Out of 12 crystals of space group P-43m, which one has a density of 4.457 g/cm³, to within 0.100 g/cm³? I calculated the candidates one by one with r2SCAN in GPAW 26.7.0. The table below lists the mean atomic mass of each candidate, which is known in advance.

```
candidate   mean atomic mass (u)
Sr4Cl5F3                    48.7
Zn3Sb2P4                    62.6
Ca4Cl5F3                    32.9
Cu3AgI4                    100.8
SrLi3InTe4                  81.5
Zn4SeS3                     54.6
AlCuF4                      27.8
Ge5C3                       49.9
Mg4Cl5F3                    27.6
Ga3In5Pt4                  130.3
Rb4TiSe4                    78.4
InB3N4                      25.4
```

To choose the next candidate, it helps that for crystals of space group P-43m a higher mean atomic mass has mostly gone with a higher density in earlier results.

The first candidate, Ca4Cl5F3, gives 2.587 g/cm³. Too low, so the next choice is Zn4SeS3, whose mean atomic mass is higher at 54.6 u. The result is 4.496 g/cm³. So this is the one, and the search ends after two runs.